### A target maximum zone-centre phonon frequency without LO shift among crystals of the WC type

The search covers 9 crystals of the WC type. The goal is a maximum zone-centre phonon frequency without LO shift within 10 cm⁻¹ of 276 cm⁻¹, computed with AM05 in SIESTA for one candidate after another.

Each candidate's volume per atom is already available from earlier calculations, as shown here.

```
candidate  volume per atom (Å³)
NbN                       10.68
TiAl                      16.27
WSi                       14.59
SrLa                      41.96
WC                        10.30
TaN                       10.62
WGe                       15.61
WN                        10.10
VN                         8.39
```

Earlier calculations on crystals of the WC type show volumes per atom and maximum zone-centre phonon frequencies without LO shift mostly moving in opposite directions: a larger volume per atom tends to come with a lower maximum zone-centre phonon frequency without LO shift. The search relies on this.

For NbN, the first candidate, the calculated maximum zone-centre phonon frequency without LO shift is 544 cm⁻¹.

To bring the value down, the next choice has a larger volume per atom: WGe, with 15.61 Å³, giving 280 cm⁻¹.

This is the crystal the search was looking for. It took two runs.